Using PBE in Quantum ESPRESSO, we calculate the minimum direct gap of 9 crystals that contain zinc one by one until a value of 1.66 eV, within 0.05 eV, is found. Structural relaxation had been carried out with PBEsol before the present calculations. The mean atomic mass, known beforehand for all candidates, is given in the table below.

| candidate | structure | mean atomic mass (u) |
|---|---|---|
| ZnAlInO4 | R3m | 38.7 |
| ZnS | zinc blende | 48.7 |
| Zn5Te3Se2 | I-4m2 | 86.8 |
| Zn2GaAgS4 | Pmn2_1 | 54.6 |
| ZnCd5Se6 | R3 | 91.8 |
| ZnSiO3 | Imm2 | 28.3 |
| K4ZnP2 | R-3m | 40.5 |
| MgZn2O3 | I-4m2 | 33.8 |
| ZnAlGaO4 | R3m | 32.3 |

Among crystals that contain zinc, a higher mean atomic mass mostly goes with a smaller minimum direct gap, according to earlier results. The search uses this trend. Zn5Te3Se2 is calculated first and gives a minimum direct gap of 1.06 eV. To raise the result, we select Zn2GaAgS4, with a lower mean atomic mass of 54.6 u. Its value is 1.63 eV. With a result matching 1.66 eV, this crystal is the one sought, identified after two runs.